Runs with LDA in SIESTA are used to find a crystal with an electron affinity of 3.895 eV, within 0.070 eV. There are 15 single layers that contain selenium to choose from, and they are calculated one at a time. The crystal structures had been relaxed with PBE+D3(BJ) before these calculations. The following table gives the band gap of each candidate. The values come from earlier calculations.

```
candidate,band gap (eV)
GaSe,1.99
ZrHfSnSe6,0.35
ZrHfSe4,0.35
WSe2,1.71
BiSbSe3,0.69
Ga8Se7S,2.01
Bi2Se3,0.89
SnSe2,0.71
Re3Se4Cl,1.18
HfPtSe4,0.60
ZrSe2,0.37
Sc2Te2Se,0.55
GeSn2Se6,0.45
ZrSe3,0.22
InSb2Se4Br,1.17
```

Within single layers that contain selenium, the electron affinity is mostly smaller where the band gap is larger. This rule from earlier results directs the search.

The first candidate is BiSbSe3. Its electron affinity comes out as 5.180 eV. Too high a value calls for a larger band gap. The next candidate is GaSe, at 1.99 eV. The result is 3.959 eV. The tolerance is met. The search ends after two runs.